Search over share of Te replaced by Se for Cd3HgTe3S (R3m), target longitudinal speed of sound 3.53 km/s within 0.02 km/s, using Stillinger-Weber in LAMMPS 22 Jul 2025. The settings are limited to 0, 33.3, 66.7 and 100 %.

The first setting, 0 %, gives 3.45 km/s. Value too low at the extreme setting of the first run. That leaves settings on one side only. Next: 66.7 %, giving 3.75 km/s.

A straight line through the last two results points to about 18 %. 33.3 % is the nearest setting and gives 3.54 km/s. Done: 33.3 % gives 3.54 km/s, close enough to 3.53 km/s, in three runs.